The question is at which strain along [11-20] under uniaxial stress the volume per atom of Al3Ga2P5 (R3m) reaches 20.439 Å³, within 0.020 Å³. I answered it with PBEsol calculations in VASP. The set of possible settings is fixed: 0, +1.2, +2.4 and +3.6 %.

A first calculation at +3.6 % returns 20.668 Å³. So far the value is too high. The next setting follows from the fact that stretching a crystal usually gives it more volume, which points to +1.2 %. Its result is 20.443 Å³. With this result inside the tolerance, the search is complete after two runs.